Here we search 14 crystals that contain lead for a volume per atom of 24.6 Å³, to within 0.8 Å³. Each candidate is calculated in turn with r2SCAN+rVV10, using the unnamed plane-wave code. The table below gives the known mean atomic mass of each candidate.

```
candidate          structure  mean atomic mass (u)
RbPb2AsBr2             P-6m2                122.43
NiPb3P4                I-42m                100.52
TaAlPb2O6               Amm2                 71.83
BaHf2PbO6               Imm2                 79.75
Pb2SeS                  P4mm                131.36
ZrTiPb2O6               Pmm2                 64.95
SnPb2SeS2               I4mm                112.70
NbPbO3      cubic perovskite                 69.62
CdGePb2O4               I4mm                 82.93
SiPbP2                   R3m                 74.31
CaTi2PbO6               P4mm                 43.90
SiSn2PbO8                 P2                 50.06
PbBr2                 P6_3mc                122.34
GePb3Se4                  Pm                126.26
```

For crystals that contain lead, earlier data suggest the mean atomic mass and the volume per atom mostly rise together: a higher mean atomic mass usually means a larger volume per atom. This steers the search.

The first candidate is ZrTiPb2O6, with a volume per atom of 13.6 Å³.

Since the value falls short, we turn to NiPb3P4, with a higher mean atomic mass of 100.52 u. The result is 24.9 Å³.

This is the crystal we were looking for, found after two runs.